## Finding the biaxial strain in the (0001) plane at which Ga7InP8 (P3m1) reaches a wanted band gap

At which biaxial strain in the (0001) plane does the band gap of Ga7InP8 (P3m1) reach 0.77 eV, within 0.02 eV? We answer this with PBE calculations in GPAW. Structural relaxation was done separately, with LDA. Runs can be performed at 0, +1, +2 and +3 %, but not at any intermediate setting.

Our first run is at 0 % and gives 1.02 eV. The first run used an end setting of the range and gave a value that is too high, so only settings on one side remain. We therefore continue with +1 %, which gives 0.89 eV. A straight line through the last two runs reaches the target at about +1.9 %. The nearest available setting, +2 %, gives 0.77 eV. This matches the target of 0.77 eV within the tolerance, so the search ends.